**Search over biaxial strain in the (0001) plane for a target minimum direct gap of GaInSeS (P3m1)**

Target: a minimum direct gap of 0.45 eV (within 0.05 eV) for GaInSeS (P3m1). The biaxial strain in the (0001) plane is varied and each setting is calculated with PBE+D3(BJ) in VASP. The entries for this crystal cover -3, -1.5, 0, +1.5 and +3 % and no other settings.

The search begins at 0 % with a result of 0.69 eV.

Too high so far. A second run at -1.5 % fixes the direction and gives 0.97 eV.

Drawing a straight line through the last two runs puts the target near +1.3 %. The closest available setting is +1.5 %, which gives 0.43 eV.

With this run the target of 0.45 eV is reached within the tolerance, after three runs in all.

The runs described above appear in the following table in order of execution.

| strain (%) | minimum direct gap (eV) |
|---|---|
| 0 | 0.69 |
| -1.5 | 0.97 |
| 1.5 | 0.43 |